## Search among films that contain tantalum for a specified density of states near the Fermi level

Target: a density of states near the Fermi level of 0.345 states/eV per atom, within 0.020 states/eV per atom, among 8 films that contain tantalum. Each candidate is calculated in turn with LDA in SIESTA.

For each candidate, the mean nearest-neighbour distance is already known from earlier calculations:

| candidate | crystal structure | film | mean nearest-neighbour distance (Å) |
|---|---|---|---|
| TiTaMo2(010) | – | 9 Å, Ti at the surface | 2.6528 |
| Ta2Nb3B5(001) | – | 8 Å, Ta at the surface | 2.0610 |
| Ta2Cr3Mo5(010) | – | 11 Å, Ta at the surface | 2.5676 |
| TaWMo2(010) | – | 9 Å, W at the surface | 2.6604 |
| Ta2NbN3(10-10) | – | 9 Å, N at the surface | 2.0271 |
| Ta7Mo2B6(100) | – | 9 Å, Mo at the surface | 2.1497 |
| TaC(001) | rock salt | 9.0 Å | 2.1153 |
| TaN(10-10) | P-62m | 12.0 Å | 2.0615 |

For films that contain tantalum, earlier results link a larger mean nearest-neighbour distance to a higher density of states near the Fermi level in most cases. The choice of candidates follows that trend.

A first calculation for Ta2Nb3B5(001) returns 0.252 states/eV per atom. The value is below target. A larger mean nearest-neighbour distance should help, so Ta7Mo2B6(100) (mean nearest-neighbour distance 2.1497 Å) was run next and gives 0.586 states/eV per atom. The next choice follows a straight line through the last two results, which reaches the target at a mean nearest-neighbour distance near 2.0857 Å. Nearest remaining is TaN(10-10) (2.0615 Å), with 0.339 states/eV per atom. Target of 0.345 states/eV per atom met. This crystal is the one the search was after.